**Matching a target work function within films with (100) faces that contain silicon**

We ask which of 13 films with (100) faces that contain silicon has a work function of 4.94 eV, within 0.04 eV, and calculate the work function one candidate at a time with PBEsol in GPAW. From earlier calculations, the mean nearest-neighbour distance of each candidate is known:

| candidate | crystal structure | film | mean nearest-neighbour distance (Å) |
|---|---|---|---|
| Si3GeC2(100) | I-4m2 | 9.8 Å | 1.9609 |
| TiNbSi4(100) | Amm2 | 3.5 Å | 2.4662 |
| HfSi2(100) | Fddd | 3.8 Å | 2.5204 |
| Si4GeC(100) | Imm2 | 7.2 Å | 2.1383 |
| Zr2TiWSi4(100) | – | 7 Å, W at the surface | 2.4868 |
| ZrHfSiGe(100) | Pmn2_1 | 5.7 Å | 2.5744 |
| Ti2NiIrSi2(100) | Pmn2_1 | 3.7 Å | 2.4002 |
| CoNiSi4(100) | C2/m | 12.3 Å | 2.2865 |
| CeCu2Si2(100) | I4/mmm | 6.0 Å | 2.4813 |
| TiNbSi3Ge(100) | C2 | 8.4 Å | 2.5655 |
| WMoSi2Ge2(100) | – | 8 Å, Ge at the surface | 2.6035 |
| HfCo2Si2(100) | I4/mmm | 7.4 Å | 2.3220 |
| HfNi2Si2(100) | I4/mmm | 7.4 Å | 2.3385 |

Among films with (100) faces that contain silicon, a larger mean nearest-neighbour distance mostly goes with a smaller work function, according to earlier results. The search uses this to pick the next candidate.

1. The search starts with Ti2NiIrSi2(100) and yields 4.58 eV.
2. The result falls short of the target. We therefore pick CoNiSi4(100), whose mean nearest-neighbour distance is smaller at 2.2865 Å, and obtain 4.93 eV.

This crystal is the one the search looks for, so it ends here.